Using r2SCAN in VASP, I look for the share of Ga replaced by Al at which GaInSb2 (P3m1) reaches a density of 5.35 g/cm³, within 0.03 g/cm³. The settings I can compute are limited to 0, 33.3, 66.7 and 100 %.

At 0 %, the result is 5.54 g/cm³.

My first run used the setting at one end of the range, and its result came out too high. That leaves only settings on one side, so I ran 66.7 % next, which gives 5.16 g/cm³.

A linear estimate from the two latest runs gives about 33 %. The closest setting I can use is 33.3 %. It gives 5.35 g/cm³.

This meets the target within the tolerance, which ends the search after three runs.